At what shear strain between [11-20] and [0001] does the mean nearest-neighbour distance of NbN (WC type) reach 2.2219 Å, within 0.0020 Å? Calculations with MACE-MPA-0 in MACE 0.3.16 answer this. The available settings are 0, +1.2, +2.4 and +3.6 %. No others can be computed.

The first setting tried is 0 %. It yields 2.2341 Å.
The value from the first run is too high. That run used an extreme setting, so every remaining setting lies on one side. We try +1.2 % next and get 2.2227 Å.
With 2.2227 Å, the run at +1.2 % meets the target of 2.2219 Å. In total, two runs were needed.